## A crystal with a chosen band gap among crystals that contain magnesium

Aim: find which of 13 crystals that contain magnesium has a band gap of 6.98 eV, within 0.20 eV. The band gap is calculated with PBE0 in VASP, one candidate at a time. These calculations start from structures relaxed with another method, PBE.

The candidates, with their known mean atomic mass:

| candidate | structure | mean atomic mass (u) |
|---|---|---|
| Mg2ZnHgTe4 | R3m | 103.1 |
| Mg2SnO4 | spinel | 33.0 |
| Mg2Zn2TeSe3 | P3m1 | 68.0 |
| MgF2 | fluorite | 20.8 |
| MgZn2Te3 | P3m1 | 89.6 |
| CaMgZnN2 | P2/c | 31.6 |
| Mg3N2O8 | P2_1/c | 17.6 |
| BaMg2Bi2 | P-3m1 | 120.8 |
| YMg2VO6 | Cc | 28.4 |
| MgZnW2O8 | P2 | 48.8 |
| MgZn2O3 | P6_3mc | 33.8 |
| MgO | rock salt | 20.2 |
| MgZnTe2 | P-4m2 | 86.2 |

Among crystals that contain magnesium, a higher mean atomic mass mostly goes with a smaller band gap, according to earlier results. We use this to choose the next candidate.

First candidate: Mg3N2O8. Its band gap comes out at 7.87 eV.

Too high. So the next candidate has a higher mean atomic mass. This is CaMgZnN2, at 31.6 u. Result: 3.12 eV.

A linear estimate places the target near a mean atomic mass of 20.2 u. The next candidate is MgO (20.2 u), the closest of those remaining, with a result of 6.94 eV.

It meets the target of 6.98 eV within the tolerance. The search stops after three runs.